Selecting from films with (001) faces by target ionisation energy

Target: an ionisation energy of 5.4 eV, within 0.1 eV, among 12 films with (001) faces. Each candidate is calculated in turn using PBEsol in GPAW 26.7.0. Earlier calculations supply the band gap for the candidates, tabulated here.

| candidate | crystal structure | film | band gap (eV) |
|---|---|---|---|
| RbH(001) | rock salt | 11.9 Å | 2.767 |
| GeSn(001) | Pmma | 6.2 Å, H-capped | 0.666 |
| LiCl(001) | rock salt | 10.1 Å | 5.894 |
| SrCa2O3(001) | – | 14 Å, Sr at the surface | 2.017 |
| BaI2(001) | Pnma | 21.1 Å | 3.212 |
| YTaO4(001) | P2_1 | 10.6 Å | 2.589 |
| Ta3N5(001) | – | 10 Å, Ta at the surface | 1.153 |
| Al2Si2O7(001) | C2/c | 8.8 Å | 4.777 |
| RbBr(001) | rock salt | 13.6 Å | 4.258 |
| Na4SnS4(001) | P-42_1c | 3.5 Å | 2.232 |
| Na3AsS4(001) | I-43m | 14.0 Å | 1.624 |
| MgHf2O5(001) | Cmcm | 15.5 Å | 3.703 |

Earlier results suggest that, within films with (001) faces, the ionisation energy is mostly higher where the band gap is larger. This informs the next choice. First comes SrCa2O3(001). Its ionisation energy is 3.0 eV. Below target. Next is Al2Si2O7(001), whose band gap is larger, at 4.777 eV. It returns 6.9 eV. By a linear estimate, the target corresponds to a band gap of about 3.715 eV. Of the remaining candidates, MgHf2O5(001) is closest at 3.703 eV. Its result is 5.4 eV. Close enough to 5.4 eV, so this crystal is the one looked for.